Which biaxial strain in the (0001) plane gives Co2PBr (P-6m2) a maximum zone-centre phonon frequency without LO shift of 430 cm⁻¹, within 1 cm⁻¹? To find out, we calculate the maximum zone-centre phonon frequency without LO shift with PBEsol in SIESTA 5.4.2 at several settings. Only the settings -1.5, -1, -0.5 and 0 % are open to calculation, and no values in between can be tried.

At 0 %, the starting point, the result is 425 cm⁻¹. Starting at an end of the range gave a value that was too low. That leaves a single direction to search in, and the next choice is −1 %. It yields 434 cm⁻¹. A straight line through the last two runs reaches the target at about −0.56 %. The nearest setting available is −0.5 %, which gives 430 cm⁻¹. That is close enough to the target of 430 cm⁻¹, so we stop.